At which biaxial strain in the (001) plane does the density of NbCrN (P4/nmm) come to 7.93 g/cm³, within 0.01 g/cm³? The question was answered with PBE calculations carried out in SIESTA 5.4.2. Runs are available at -1.5, -1, -0.5 and 0 % and at no other settings, which means the setting in question can only be one of these.

Starting at 0 %, the calculation gives 7.80 g/cm³. It is known that stretching a crystal usually lowers its density. With the current value too low, this pointed the search toward -0.5 %, and the run there gave 7.85 g/cm³. A linear estimate from the last two results places the target near -1.30 %. The closest setting available is -1.5 %, where the value is 7.97 g/cm³. A straight line through the last two runs reaches the target at about -1.17 %, so the nearest available setting, -1 %, is taken next and gives 7.91 g/cm³. The search ended without a setting inside the tolerance. Between the neighbouring settings -1.5 % and -1 %, the results bracket 7.93 g/cm³, yet both miss it by too much. The closest is -1 % with 7.91 g/cm³, while linear interpolation places the target near -1.17 %.

For reference, the runs discussed so far are listed below in chronological order.

| strain (%) | density (g/cm³) |
|---|---|
| 0 | 7.80 |
| -0.5 | 7.85 |
| -1.5 | 7.97 |
| -1 | 7.91 |